**Locating a target effective electron mass for AlCuTe2 (I-42d) by varying the biaxial strain in the (001) plane**

Calculations with VASP 6.6.1, using r2SCAN, are employed to determine the biaxial strain in the (001) plane at which the effective electron mass of AlCuTe2 (I-42d) equals 0.132 mₑ to within 0.001 mₑ. Calculations are, however, available only at -3, 0, +1.5 and +3 %, so the answer must be drawn from these settings alone.

At 0 %, the calculation yields 0.138 mₑ. As the value is above the target and the direction is not yet known, a second point is taken at +3 %, giving 0.132 mₑ. After two runs, the setting +3 % yields 0.132 mₑ, which satisfies the target of 0.132 mₑ.